**Targeting a specified density in HfO2 (P4_2/nmc) through control of pressure**

The question addressed is which pressure brings the density of HfO2 (P4_2/nmc) to 10.65 g/cm³, within 0.03 g/cm³. Answers are obtained from r2SCAN calculations carried out in the unnamed code. Within this study, a crystal can be evaluated at -2, -1, 0, 0.3, 0.7, 1.5, 3, 5 and 10 GPa only.

The search begins at 0 GPa, where the result is 10.50 g/cm³. The result up to this point is too low. Given that pressure raises the density, the setting 0.3 GPa is examined next. It gives 10.52 g/cm³. Although the change was in the right direction, the target was not reached. Continuing to 1.5 GPa yields 10.58 g/cm³. A straight line through the last two results reaches the target at about 2.90 GPa. The nearest available setting, 3 GPa, gives 10.66 g/cm³. The result lies within the tolerance, so the search is concluded.